## Screening films that contain lithium for a given band gap

The aim is to find which of 11 films that contain lithium has a band gap of 1.8 eV, within 0.2 eV. The band gap is calculated for one candidate at a time, with r2SCAN+D3(BJ) in the unnamed plane-wave code. For each candidate, the mean nearest-neighbour distance is available from earlier calculations. The table that follows gives these values.

| candidate | crystal structure | film | mean nearest-neighbour distance (Å) |
|---|---|---|---|
| Li2SnF6(10-10) | P-31m | 8.7 Å | 1.93 |
| Li2VO2F(100) | C2/m | 8.8 Å | 1.91 |
| LiCuS(11-20) | P6_3/mmc | 7.8 Å | 2.27 |
| LiSbO3(11-20) | R-3 | 7.8 Å | 1.95 |
| LiSc2Cu3Si3(10-10) | – | 11 Å, Li at the surface | 2.51 |
| LiNbO3(10-11) | R-3 | 13.0 Å | 1.89 |
| Li9Bi2Sb(001) | Immm | 14.0 Å | 2.75 |
| LiZrTa(10-10) | P6_3/mmc | 16.5 Å | 2.64 |
| LiAl(110) | Fd-3m | 20.2 Å | 2.70 |
| LiZnP(110) | half-Heusler | 6.1 Å | 2.41 |
| LiAg(110) | CsCl type | 11.1 Å | 2.65 |

Earlier results for films that contain lithium show that those with a larger mean nearest-neighbour distance mostly have a smaller band gap. This guides the choice of candidates.

The first candidate, LiSbO3(11-20), gives 2.7 eV. Since the result lies above the target, a crystal with a larger mean nearest-neighbour distance is taken next: LiZnP(110), at 2.41 Å, which gives 1.0 eV. A straight line through the last two results puts the target at a mean nearest-neighbour distance of about 2.19 Å. Of the crystals left, LiCuS(11-20) comes nearest (2.27 Å) and gives 2.5 eV. The search ended after three runs without a match. The results so far and the rule that guided the search place the wanted crystal at a mean nearest-neighbour distance between 2.27 Å and 2.41 Å. None of the untried candidates has a mean nearest-neighbour distance in that interval. The closest result was that of LiCuS(11-20), at 2.5 eV.